Locating the strain along [111] under uniaxial stress that yields a desired mean nearest-neighbour distance for SrO (rock salt)

At which strain along [111] under uniaxial stress does the mean nearest-neighbour distance of SrO (rock salt) reach 2.5945 Å, within 0.0005 Å? We answer this with rev-vdW-DF2 calculations in CP2K 2026.2. Runs can be carried out only at -2.4, -1.6, -0.8 and 0 %, with no intermediate settings.

A first calculation at 0 % returns 2.5977 Å. -1.6 % is chosen next because the value is too high and stretching a crystal usually moves its atoms apart. This run gives 2.5909 Å. A straight line through the last two runs reaches the target at about -0.75 %. The nearest available setting, -0.8 %, gives 2.5942 Å. This lies within the tolerance, and the search ends after three runs.